Which of these 10 films with (110) faces has an ionisation energy of 5.159 eV, within 0.100 eV? I answered this with r2SCAN calculations in the unnamed plane-wave code, one candidate after another. The band gap of each candidate is known from earlier calculations:

```
candidate	crystal structure	film	band gap (eV)
In2SbP(110)	–	8 Å, Sb at the surface	0.91
SnSeS(110)	Imma	13.3 Å	0.77
In2GeTe(110)	I-42d	4.5 Å	1.52
InP(110)	zinc blende	22.8 Å	1.26
CuCl(110)	zinc blende	7.5 Å	1.96
NbN(110)	I4_1md	13.4 Å	0.47
Cs2SiF6(110)	Fm-3m	6.3 Å	7.40
Si4GeC(110)	P-1	13.8 Å	0.25
BaSrBiCl(110)	P4/mmm	6.6 Å	1.05
BeSnAs2(110)	I-42d	15.8 Å	0.60
```

Among films with (110) faces, a larger band gap has mostly gone with a higher ionisation energy in earlier results, so I let that guide which candidate to try. I start with BaSrBiCl(110), which gives 3.411 eV. To bring the value up I go to a larger band gap: CuCl(110) at 1.96 eV gives 5.413 eV. Going by a straight line through the last two results, the target lies near a band gap of 1.84 eV. The closest remaining candidate is In2GeTe(110), at 1.52 eV, which gives 5.193 eV. The result is close enough to 5.159 eV, which makes this the crystal I was after.